The aim was to find, among 9 crystals that contain indium, a crystal whose effective hole mass equals 2.095 mₑ to within 0.050 mₑ. Each candidate was calculated in turn using SCAN in VASP. Values of band gap for each candidate, taken from earlier calculations, are listed below.

```
candidate  structure  band gap (eV)
InB2PN2         P3m1           0.63
Al3GaInP5        R3m           1.44
Al4InP5          R3m           1.40
ScInN2          R-3m           2.27
ScIn5N6         P31m           0.93
Al3InO6           R3           4.45
AlInAs2         P3m1           0.92
Al2GaInO6      P-3m1           3.38
Al2GaInN4         Pm           2.07
```

For crystals that contain indium, previous calculations indicate that those with a larger band gap mostly also have a larger effective hole mass, and the next candidate was chosen on this basis.

The search started with AlInAs2, yielding 0.170 mₑ. The result lies below the target. The next candidate, Al2GaInO6, has a larger band gap (3.38 eV) and gave 1.500 mₑ. Since the value was too low, Al3InO6 was calculated next, its band gap of 4.45 eV being larger. The result was 2.097 mₑ. As the value lies within the tolerance, this is the crystal sought, found after three runs.